Which of these 11 crystals of three elements reaches a mean nearest-neighbour distance of 1.828 Å, within 0.030 Å? We find out by running MACE-MPA-0+D3(BJ) in MACE on one candidate after another. The table below gives the mean atomic mass of each candidate, which is known beforehand.

| candidate | mean atomic mass (u) |
|---|---|
| Ti3GeO8 (Cm) | 28.7 |
| Na3SbS4 (I-43m) | 39.9 |
| Bi2Te2S (Cm) | 141.0 |
| ZnSnSe2 (R3m) | 85.5 |
| P2TeO8 (Pnnm) | 28.9 |
| Zn3Se2S (Cmc2_1) | 64.4 |
| YScO3 (R3c) | 36.4 |
| Zr3TiO8 (C222) | 37.5 |
| WSeS (P3m1) | 98.3 |
| AlIn2N3 (P3m1) | 49.8 |
| VSnS4 (P3m1) | 49.6 |

Earlier results for crystals of three elements show that those with a higher mean atomic mass mostly have a larger mean nearest-neighbour distance. We use this to guide the choice.

The first candidate is Bi2Te2S, and its mean nearest-neighbour distance comes out as 2.866 Å. Since the result is above the target, we pick Na3SbS4, with a lower mean atomic mass of 39.9 u. Result: 2.561 Å. Above the target, so we choose Ti3GeO8, whose mean atomic mass of 28.7 u is lower, and obtain 1.847 Å. This crystal meets the target, and we stop after three runs.